At which pressure does the minimum direct gap of BaSeO4 (F-43m) hit 3.727 eV, within 0.010 eV? We find out by running RPBE calculations in ABINIT. Structural relaxation was done separately and earlier, with PBEsol. For this study, runs are limited to 0, 2.5, 5, 7.5 and 10 GPa, with nothing in between.

At 0 GPa, the first result is 3.631 eV. Too low at the very first setting, which was already at the edge of the range. So the search can only continue on one side, and 5 GPa is the next stop. It returns 3.747 eV. Between 0 GPa and 5 GPa is where the target must be, so 2.5 GPa is next. That run gives 3.692 eV. Neither 2.5 GPa nor 5 GPa gets within the tolerance, although the target of 3.727 eV lies between their results. The closer of the two is 5 GPa (3.747 eV). Drawing a straight line between them, the target would be reached at roughly 4.1 GPa.